Finding the share of Ge replaced by Si that gives Li9Ge4 (P6_3/mmc) a set lattice parameter c

Using SIESTA with PW91, we change the share of Ge replaced by Si for Li9Ge4 (P6_3/mmc) until its lattice parameter c lies within 0.02 Å of 23.58 Å. You can run the calculation at 0, 37.5, 62.5, 87.5 and 100 %, but at no other setting.

The first run, at 0 %, gives 23.87 Å. Since the first run, at an extreme setting, came out too high, the search can only move in one direction. 37.5 % is next and yields 23.69 Å. The linear estimate from the last two runs is about 60 %, so the next run is at 62.5 %, the closest available setting: 23.58 Å. That meets the target 23.58 Å within the tolerance. Search complete after three runs.

Below are the runs described above, in order of execution.

```
share replaced (%)  c (Å)
0                   23.87
37.5                23.69
62.5                23.58
```